## Tuning the in-plane stress of AlAgO2 (Pna2_1) by biaxial strain in the (010) plane

The task is to locate the biaxial strain in the (010) plane at which AlAgO2 (Pna2_1) reaches an in-plane stress of 3.4 GPa, with a tolerance of 0.3 GPa. Calculations were done with PBEsol in VASP. Runs are available only at -2.4, -1.2, +1.2 and +2.4 %.

At -1.2 %, the starting point, the result is -1.7 GPa. At this stage the value is too low. Given that more stretching needs more tensile stress, +1.2 % is the setting to try. It returns 1.7 GPa.

Drawing a straight line through the last two results puts the target near +2.4 %. At +2.4 %, the nearest setting available, the result is 3.4 GPa. Since this is within tolerance, the search ends after three runs.